Goal: find the thickness of a film with (110) faces at which the ionisation energy of BeTe (zinc blende) reaches 5.69 eV, within 0.01 eV. Calculations with LDA in SIESTA. These calculations start from structures relaxed with PBEsol. We can compute at 6, 7.9, 9.9 and 11.9 Å, and at no setting in between.

Run 1: 9.9 Å, result 5.52 eV.

Too low, and the direction is not yet known. Second run at 6 Å: 5.69 eV.

Close enough to the target of 5.69 eV. Search finished.